This search goes through 10 crystals that contain bismuth to find one with a maximum zone-centre phonon frequency without LO shift of 261.0 cm⁻¹, within 20.0 cm⁻¹. The maximum zone-centre phonon frequency without LO shift is calculated with MACE-MPA-0 in MACE 0.3.16, one candidate at a time. Earlier calculations give the volume per atom of each candidate, listed in the table below.

\begin{tabular}{lr}
\hline
candidate & volume per atom (Å³) \\
\hline
SnBiSbTe4 (I-4m2) & 35.1 \\
Cd4Bi2O (I4/mmm) & 24.1 \\
Al3B3Bi2SbAs3 (Cm) & 21.8 \\
FeMoBiP (P3m1) & 16.7 \\
AlGa2Bi3 (I-4m2) & 32.7 \\
MgGeBi2 (I-42d) & 35.3 \\
LaIn2BiO6 (R32) & 14.4 \\
BiSbTe3 (Immm) & 33.4 \\
NiPdBi2 (P-3m1) & 21.4 \\
Ga2InBiO6 (P-3m1) & 12.9 \\
\hline
\end{tabular}

For crystals that contain bismuth, earlier results show a common pattern: when the volume per atom is larger, the maximum zone-centre phonon frequency without LO shift is mostly lower. Let's use that to pick candidates.

Starting with Ga2InBiO6, the calculation yields 605.7 cm⁻¹. Because the result is too high, we choose AlGa2Bi3, whose volume per atom of 32.7 Å³ is larger. Its result is 252.3 cm⁻¹. That value is close enough to the target of 261.0 cm⁻¹, and this crystal is the one the search was after. It took two runs.